To find the isotropic strain for which the volume per atom of WC (P-6m2) is 10.59 Å³ (within 0.05 Å³), I ran a series of r2SCAN calculations in the unnamed plane-wave code. Only 0, +0.5, +1, +1.5, +2, +2.5 and +3 % can be used as settings.

Starting at 0 %, I obtain 10.42 Å³.
The value so far is too low. Since a stretched lattice has more volume per atom, I moved to +1 %, which gave 10.73 Å³.
A straight line through the last two runs reaches the target at about +0.55 %. The nearest available setting is +0.5 %, which gives 10.57 Å³.
That is close enough to the target of 10.59 Å³, and no further runs were needed.